### Crystals of three elements: identification of a crystal with a specified elastic constant C33

Target: an elastic constant C33 of 93.2 GPa within 9.0 GPa, among 14 crystals of three elements. Each candidate was calculated individually with CHGNet 0.3.0 using the chgnet package. For each candidate, the mean nearest-neighbour distance is available from earlier calculations and is given in the following table.

| candidate | structure | mean nearest-neighbour distance (Å) |
|---|---|---|
| CdCO3 | R-3c | 1.508 |
| HfGeO4 | I-4m2 | 1.949 |
| MgBe2P2 | P-3m1 | 2.302 |
| MgCoO2 | P3m1 | 1.996 |
| MnNi2O3 | P-3m1 | 2.147 |
| Bi2SeO2 | I4/mmm | 2.537 |
| MgBe2As2 | P-3m1 | 2.363 |
| BaIn2As2 | P6_3/mmc | 2.904 |
| BaCd2As2 | P-3m1 | 2.908 |
| GaAlP2 | P-4m2 | 2.384 |
| WMoO6 | P4/mmm | 1.925 |
| CaCuO2 | P4/mmm | 2.081 |
| Ba2PbO4 | I4/mmm | 2.303 |
| AlIn3N4 | R3m | 2.071 |

Within crystals of three elements, earlier results link a larger mean nearest-neighbour distance to a lower elastic constant C33 in most cases. The candidates were chosen on this basis.

The search starts with MgCoO2, which gives 120.9 GPa. To lower the result, a candidate with a larger mean nearest-neighbour distance was selected: CaCuO2, with 2.081 Å. It gives 131.3 GPa. The result for CaCuO2 moved away from the target, contrary to the rule of thumb, so the mean nearest-neighbour distance alone does not determine the outcome. The search was continued. To lower the result, a candidate with a larger mean nearest-neighbour distance was selected: MnNi2O3, with 2.147 Å. It gives 153.9 GPa. Contrary to the expected trend, the result for MnNi2O3 is further from the target. The mean nearest-neighbour distance is therefore not all that counts. Further candidates were calculated. Since the value exceeds the target, MgBe2As2 was taken next because of its larger mean nearest-neighbour distance of 2.363 Å. The result is 119.3 GPa. The linear estimate from the last two results is a mean nearest-neighbour distance of about 2.526 Å. The closest remaining candidate is Bi2SeO2, with 2.537 Å, and it yields 88.9 GPa. This crystal meets the criterion, and the search stops here.